# Setting the density of Si (Pm-3m) by adjusting the pressure

Question: for which pressure is the density of Si (Pm-3m) equal to 2.92 g/cm³, within 0.01 g/cm³? I settle it with calculations at the MACE-MPA-0 level in MACE 0.3.16. For the calculations, I am limited to 0, 2.5, 5 and 10 GPa.

I start at 10 GPa, which gives 3.16 g/cm³. With the value too high, I use the fact that pressure raises the density and pick 5 GPa next. This gives 3.04 g/cm³. The straight line through the last two runs crosses the target at about 0.0 GPa. I therefore calculate at 0 GPa, the nearest setting, which yields 2.92 g/cm³. The result lies within the tolerance, and I end the search.

The following table gathers the runs in sequence, from the first to the last.

| pressure (GPa) | density (g/cm³) |
|---|---|
| 10 | 3.16 |
| 5 | 3.04 |
| 0 | 2.92 |